## Crystals of space group P31m that contain tin: selection of a candidate by lattice parameter c

The task is to identify which of 10 crystals of space group P31m that contain tin has a lattice parameter c of 6.74 Å, within 0.04 Å. The lattice parameter c is calculated with r2SCAN in the unnamed plane-wave code, one candidate at a time. Known values of the mean atomic mass are listed for each candidate in the table below.

| candidate | mean atomic mass (u) |
|---|---|
| Si2SnC | 46.7 |
| Si6Ge5Sn | 54.2 |
| SiSn5C6 | 57.8 |
| Si9Ge2Sn | 43.1 |
| Zn2CdSn3Se3S3 | 77.7 |
| SiGe6Sn5 | 88.1 |
| Si6GeSn5 | 69.6 |
| Si2GeSn | 61.9 |
| Si9GeSn2 | 46.9 |
| Si3Ge6SnPb2 | 87.8 |

Since earlier results for crystals of space group P31m that contain tin show a larger lattice parameter c mostly where the mean atomic mass is higher, the candidates are chosen with this in view.

1. The first calculation, for Si2SnC, gives 6.11 Å.
2. The value is below the target. A higher mean atomic mass is therefore sought, and Si2GeSn (61.9 u) is calculated next, giving 6.72 Å.

The target is met by Si2GeSn, whose calculated value is 6.72 Å.